The target is an electron affinity of 4.95 eV, with a tolerance of 0.06 eV. There are 12 films that contain aluminium to choose from. Each electron affinity comes from a PBE calculation in SIESTA. The crystal structures were relaxed with PBEsol before these calculations.

The following values of the band gap were calculated earlier. There is one per candidate.

<table>
<tr><th>candidate</th><th>crystal structure</th><th>film</th><th>band gap (eV)</th></tr>
<tr><td>AlAs(11-20)</td><td>wurtzite</td><td>8.0 Å</td><td>1.73</td></tr>
<tr><td>Al2SbP(11-20)</td><td>R3m</td><td>4.1 Å</td><td>1.88</td></tr>
<tr><td>ScAlO3(11-20)</td><td>R3c</td><td>7.6 Å</td><td>3.74</td></tr>
<tr><td>AlGa3AsP3(11-20)</td><td>R3m</td><td>5.8 Å</td><td>0.35</td></tr>
<tr><td>GaAlAs2(010)</td><td>Pmc2_1</td><td>13.8 Å</td><td>1.37</td></tr>
<tr><td>AlGaSbAs(11-20)</td><td>–</td><td>8 Å, Sb at the surface</td><td>0.53</td></tr>
<tr><td>Sc3AlInN5(110)</td><td>I4mm</td><td>8.9 Å</td><td>0.84</td></tr>
<tr><td>ScAl2N3(10-10)</td><td>–</td><td>8 Å, Sc at the surface</td><td>1.94</td></tr>
<tr><td>Al2GaIn2P5(11-20)</td><td>R3m</td><td>4.0 Å</td><td>2.03</td></tr>
<tr><td>Al6SbAs3P2(010)</td><td>Cm</td><td>12.1 Å</td><td>0.71</td></tr>
<tr><td>InAlN2(11-20)</td><td>P3m1</td><td>8.3 Å</td><td>1.10</td></tr>
<tr><td>CaAl2Si2(11-20)</td><td>P-3m1</td><td>4.1 Å</td><td>0.71</td></tr>
</table>

Candidates are chosen with one trend in mind. In earlier results for films that contain aluminium, those with a larger band gap mostly show a smaller electron affinity. Candidate one is Sc3AlInN5(110). Its calculated electron affinity is 2.77 eV. This lies below the target. Next is AlGaSbAs(11-20), whose band gap is smaller, at 0.53 eV. Its result is 3.88 eV. The value falls short of the target. The search moves to a smaller band gap. AlGa3AsP3(11-20) has 0.35 eV and gives 4.93 eV. The search is complete after three runs. This crystal meets the target.